Using VASP 6.6.1 with PBE, we search for the pressure at which the volume per atom of CdAu2Pt2Ge (P-6m2) comes to 16.924 Å³ within 0.030 Å³. The choice is restricted to the settings 0, 1.5, 3 and 4.5 GPa, since runs are possible at these values only.

The first run, at 0 GPa, gives 17.457 Å³. So far the value is too high. Since pressure lowers the volume per atom, the next run moves to the side that this points to, with 3 GPa, and gives 17.098 Å³.

A linear estimate through the two most recent results points to about 4.5 GPa. At 4.5 GPa, the nearest setting available, we get 16.936 Å³. Since this lies within the tolerance, no further runs are needed.